This section looks for the thickness of a film with (001) faces that gives AlAs (Pa-3) an ionisation energy of 5.311 eV, within 0.020 eV. All runs use PBEsol in PySCF. The crystal structures had been relaxed with r2SCAN before these calculations. Calculations are available only at 3.5, 7, 10.4 and 13.9 Å.

Run 1 is at 3.5 Å and gives 5.507 eV. A value that is too high came from the first run. That run used a setting at the end of the range. The remaining candidates all lie on one side. 7 Å comes next. The result is 5.477 eV.

The value moved toward the target but did not reach it. A run further on, at 10.4 Å, gives 5.307 eV. The target of 5.311 eV is met at 10.4 Å, with 5.307 eV. In total, three runs were needed.